Task: search 10 crystals that contain tin for an effective electron mass of 0.396 mₑ within 0.010 mₑ, running SCAN in VASP 6.6.1 for one candidate at a time. The geometries come from an earlier relaxation with another method, rev-vdW-DF2.

Start from minimum direct gap, known for each candidate from earlier calculations.

| candidate | structure | minimum direct gap (eV) |
|---|---|---|
| SnPbBr4 | P2/m | 2.4 |
| GeSnSe2 | Cmc2_1 | 0.4 |
| GeSnO2 | Cmc2_1 | 2.4 |
| ZnGeSn2O4 | Cm | 1.4 |
| GeSnS2 | Cmc2_1 | 1.2 |
| GeSnO2 | Pmc2_1 | 1.9 |
| MgSn3O4 | P4mm | 2.1 |
| MgSnS2 | P4mm | 1.5 |
| SnPbTeS | Pmn2_1 | 0.7 |
| Sn3Se2S4 | P3m1 | 1.4 |

Use the trend found earlier for crystals that contain tin: a larger minimum direct gap mostly means a larger effective electron mass.

Candidate 1 is MgSn3O4, which gives 0.480 mₑ. This is too high, so a crystal with a smaller minimum direct gap comes next: GeSnO2 (Pmc2_1), with a minimum direct gap of 1.9 eV. It gives 0.391 mₑ. This is the one looked for. It agrees with 0.396 mₑ within the tolerance.